**Selecting among crystals of three elements by longitudinal speed of sound**

To find which of 10 crystals of three elements reaches a longitudinal speed of sound of 2.15 km/s within 0.08 km/s, the candidates are calculated one after another with the unnamed plane-wave code at the PBE+D3(BJ) level. The mean atomic mass of every candidate is already known and is listed in the following table.

```
candidate	structure	mean atomic mass (u)
CuBiO2	P4mm	76.1
SnSb2O6	R3	50.9
CsRb5O6	Imm2	54.7
Cd2PCl	R3m	72.8
Au2IF	Amm2	135.0
As4Te3S3	R3m	77.9
ZnSnF6	Pm	37.3
SiPbO3	Cmcm	56.7
Au2ICl	Amm2	139.1
Au2BrF	I4_1md	123.2
```

Since earlier results for crystals of three elements show that those with a higher mean atomic mass mostly have a lower longitudinal speed of sound, the mean atomic mass of each candidate offered a guide to where its longitudinal speed of sound would lie.

Beginning with SnSb2O6, one obtains a longitudinal speed of sound of 3.52 km/s.

The value lies above the target, which points to a candidate whose mean atomic mass is higher. For As4Te3S3, with 77.9 u, the result is 3.75 km/s.

The result for As4Te3S3 has moved away from the target, contrary to the rule of thumb, so the mean atomic mass is evidently not all that matters. Because the last value is too high, Au2IF is chosen next for its higher mean atomic mass of 135.0 u, yielding 2.18 km/s.

The crystal thus satisfies the requirement, and the search concluded after three runs.